### Finding the biaxial strain in the (111) plane at which GaP (zinc blende) has the desired phonon-limited hole mobility at 300 K

For GaP (zinc blende), the biaxial strain in the (111) plane is sought at which the phonon-limited hole mobility at 300 K equals 379 cm²/(V s) to within 7 cm²/(V s). The calculations use PBEsol in Quantum ESPRESSO 7.5. The mobility also draws on other calculations: HSE06 bands from VASP, and GGA electron–phonon couplings from Quantum ESPRESSO. Runs may be made at -3, -2, -1 and 0 %. No other settings are possible.

A first run is made at 0 %. It gives 235 cm²/(V s).
Since the first run was made at an extreme setting and returned a value that was too low, the search can continue in one direction only. The next run used -1 % and gave 316 cm²/(V s).
A linear estimate through the two latest runs gives about -1.8 %. The run at the nearest setting, -2 %, yields 359 cm²/(V s).
Moving in the same direction, the next run is made at -3 %, since the last step fell short. The result is 394 cm²/(V s).
The settings -3 % and -2 % are adjacent, and the target, 379 cm²/(V s), falls between their results. Neither lies within the tolerance, so the search ends without a match. The nearest result is that of -3 %, 394 cm²/(V s). Linear interpolation places the target at about -2.6 %.